**Si3Ge3N8 (Imm2): reaching a target volume per atom by varying the strain along [100] under uniaxial stress**

The aim is a volume per atom of 9.190 Å³ for Si3Ge3N8 (Imm2), within 0.006 Å³, by changing the strain along [100] under uniaxial stress. Each setting was calculated with PET-OMAD-S, using UPET. Keep in mind that we can only run the calculations at 0, +0.75, +1.5 and +2.25 %, so the answer has to be one of those settings.

A first run at 0 % gives 9.103 Å³.

The current result is too low, and stretching a crystal usually gives it more volume. Putting those two together, the next setting to try was +0.75 %. It gave 9.146 Å³.

If the value changed linearly, the target would be reached near +1.52 %. So the next run is at +1.5 %, the nearest setting available, giving 9.191 Å³.

That is within the tolerance, so the search stops here.